The search concerns which of 12 crystals that contain phosphorus has a minimum direct gap of 0.496 eV to within 0.050 eV. Candidates are evaluated one by one using PBE in FLEUR. The crystal structures had been relaxed beforehand with PBEsol. Known values of the mean atomic mass are given for all candidates in the following table.

\begin{tabular}{lrr}
\hline
candidate & structure & mean atomic mass (u) \\
\hline
Al4SbAsP2 & Pmm2 & 45.8 \\
SrLiIn3P4 & P-43m & 62.5 \\
Al4Bi2SbP & Pmm2 & 84.8 \\
GaIn2As2P & Cm & 80.0 \\
GaAlP2 & R3m & 39.7 \\
Al2In2Sb3P & Pmm2 & 85.0 \\
GaB2P3 & I-4m2 & 30.7 \\
GaAlP2 & P2/m & 39.7 \\
Ca2ZnP2 & I4/mmm & 41.5 \\
Ca3BiP & Pm-3m & 72.0 \\
ScNiP & half-Heusler & 44.9 \\
FePI & Pmn2\_1 & 71.2 \\
\hline
\end{tabular}

The choice of candidates is guided by earlier results for crystals that contain phosphorus, in which those with a higher mean atomic mass mostly show a smaller minimum direct gap. The first candidate, Ca3BiP, yields a minimum direct gap of 0.166 eV. A lower mean atomic mass is sought next because the value is too low, and SrLiIn3P4, with a mean atomic mass of 62.5 u, gives 0.492 eV. This result is within the tolerance, so this crystal was identified as the one sought.